Choosing the pressure for a set volume per atom in Ti3Al2Mo3C4 (P-3m1)

Wanted is the pressure at which the volume per atom of Ti3Al2Mo3C4 (P-3m1) comes to 11.94 Å³, give or take 0.03 Å³. The answer comes from calculations with PBEsol in CP2K. The available settings are limited to 0, 4, 8 and 12 GPa.

The first run is at 4 GPa and gives 12.17 Å³.

So far the value is too high. It is known that pressure lowers the volume per atom. This points to 12 GPa as the next setting. The result is 11.76 Å³.

A linear estimate from the last two runs puts the target at about 8.5 GPa. The closest setting on offer is 8 GPa. It gives 11.95 Å³.

This meets the target of 11.94 Å³. The search took three runs.

The runs, in the order in which they were made, are as follows.

| pressure (GPa) | volume per atom (Å³) |
|---|---|
| 4 | 12.17 |
| 12 | 11.76 |
| 8 | 11.95 |